### Selection of a crystal of prescribed density of states near the Fermi level from crystals that contain zirconium

We search 11 crystals that contain zirconium for one with a density of states near the Fermi level of 0.285 states/eV per atom within 0.030 states/eV per atom, calculating density of states near the Fermi level with PBEsol in SIESTA for one candidate at a time.

Earlier calculations give the mean nearest-neighbour distance of each candidate:

```
candidate           mean nearest-neighbour distance (Å)
ZrTa3Si4 (Pm)                                    2.5172
ZrV2 (cubic Laves)                               2.7206
ZrWC2 (R-3m)                                     2.2206
Zr2Hf2C3N (R-3m)                                 2.2815
ZrMoS4 (Cmmm)                                    2.4053
ZrZnP (P-62m)                                    2.5278
ZrRh (CsCl type)                                 2.8217
ZrTi2PtSi4 (Pm)                                  2.4879
ZrMoSi2 (Pmm2)                                   2.6375
ZrNbN2 (P-6m2)                                   2.2219
Zr6Ga2Ag (P-62m)                                 2.8487
```

The selection is guided by earlier results for crystals that contain zirconium: in these, mean nearest-neighbour distance and density of states near the Fermi level mostly increase together. Initial candidate: ZrRh, with 0.930 states/eV per atom. This is above the target, so the next candidate has a smaller mean nearest-neighbour distance: ZrTa3Si4, with a mean nearest-neighbour distance of 2.5172 Å. It gives 0.491 states/eV per atom. From a linear fit to the last two results, the target corresponds to a mean nearest-neighbour distance near 2.3743 Å. ZrMoS4, at 2.4053 Å, is calculated next: 0.725 states/eV per atom. For ZrMoS4, the deviation from the target increased against expectation. Mean nearest-neighbour distance alone does not determine the outcome. The next candidate, ZrWC2, has a smaller mean nearest-neighbour distance of 2.2206 Å, chosen because the last result was too high. Its result is 0.283 states/eV per atom. This crystal meets the criterion. The search ends after four runs.